Which of 8 crystals that contain strontium has a formation energy of -3.550 eV/atom, within 0.100 eV/atom? We calculated the formation energy for one candidate at a time with PBE in GPAW. The table gives the mean nearest-neighbour distance of each candidate, taken from earlier calculations.

| candidate | structure | mean nearest-neighbour distance (Å) |
|---|---|---|
| BaSrCd4As4 | C2/m | 2.85 |
| SrLiAlF6 | P312 | 1.93 |
| BaSrHfTiO6 | F-43m | 2.18 |
| SrCaZrTiO6 | F-43m | 2.15 |
| Sr2TaInO6 | P4/mmm | 2.17 |
| Rb2Sr2I3Cl3 | Pmmm | 3.22 |
| SrSn2PbO6 | Amm2 | 2.15 |
| BaSrAl8 | Cmmm | 2.84 |

Earlier results for crystals that contain strontium suggest that the formation energy is mostly higher where the mean nearest-neighbour distance is larger, and the search uses this as a guide.

The search starts with BaSrAl8, giving -0.235 eV/atom.

Above the target, hence a smaller mean nearest-neighbour distance: SrLiAlF6, with 1.93 Å, gives -3.552 eV/atom.

So this is the one, and the search is complete after two runs.